We wanted to find the strain along [0001] under uniaxial stress at which VWCN (R3m) had a density of 10.821 g/cm³, give or take 0.010 g/cm³. For that we ran PW91 in VASP 6.6.1. Only the settings -2, -1, 0, +1 and +2 % are admissible for the calculations.

Our first try was at 0 %, which came out at 10.877 g/cm³.

At this point the value was too high. We knew that stretching a crystal usually lowers its density, so we moved to +2 %, which gave 10.759 g/cm³.

A straight line through the last two runs reached the target at about +0.9 %. The nearest setting available was +1 %, and it gave 10.819 g/cm³.

That was within the tolerance, so we stopped there.